**Selection of a crystal by volume per atom from crystals of space group P4/mmm**

The question is which of 10 crystals of space group P4/mmm has a volume per atom of 21.106 Å³, within 0.700 Å³. The volume per atom is calculated with PBEsol in VASP, one candidate at a time.

Each candidate's mean atomic mass, which is known in advance, appears in the following table.

\begin{tabular}{lr}
\hline
candidate & mean atomic mass (u) \\
\hline
Ce3ZrO8 & 53.3 \\
Cs2GaTlCl6 & 75.3 \\
AlCoCu2 & 53.3 \\
ScPb2SbO6 & 67.7 \\
FeRuSi4 & 44.9 \\
CdPb3Te3Se & 149.5 \\
Al4Co4NiRu & 50.3 \\
TiNbAl5Mo & 46.5 \\
Ba2SnPbO6 & 69.7 \\
NaLaTiSnO6 & 42.4 \\
\hline
\end{tabular}

The choice was guided by earlier results for crystals of space group P4/mmm, in which a higher mean atomic mass usually accompanied a larger volume per atom.

The search begins with Cs2GaTlCl6, which gives 30.164 Å³.

As the value is above the target, NaLaTiSnO6 is chosen next for its lower mean atomic mass of 42.4 u, and it gives 12.391 Å³.

As the value is below the target, Ba2SnPbO6 is chosen next for its higher mean atomic mass of 69.7 u, and it gives 14.961 Å³.

The search ended without a match. Taken together, the results and the rule that guided the search place the sought crystal at a mean atomic mass between 69.7 u and 75.3 u, yet none of the remaining candidates falls within that interval. The closest value obtained was that of Ba2SnPbO6, at 14.961 Å³.